# Screening crystals that contain arsenic for a target band gap

Using GPAW 26.7.0 with HSE06@PBE, I went through 9 crystals that contain arsenic one at a time to find one with a band gap of 1.48 eV, within 0.04 eV. The geometries used here were relaxed with r2SCAN first. The candidates, with their mean atomic mass, which is known already:

```
candidate   structure  mean atomic mass (u)
Al4GaAs5           Cm                  55.2
Al2Ga2AsP3         Cm                  45.2
K4ZnAsP           R3m                  46.8
Ga4AsP3            Pm                  55.8
AlGaAsP          Pmm2                  50.7
LiAsF6            R-3                  24.5
AlGa4As5           Cm                  68.0
K2As4S7          C2/c                  46.3
BeSiAs2         I-42d                  46.7
```

Past results on crystals that contain arsenic point one way. A higher mean atomic mass usually comes with a smaller band gap, and that helps decide what to try.

1. Candidate 1 is Ga4AsP3, with a band gap of 1.91 eV.
2. The result is above the target, so the next candidate should have a higher mean atomic mass. AlGa4As5 has 68.0 u and comes out at 1.49 eV.

This crystal fits the target of 1.48 eV. The search ends here.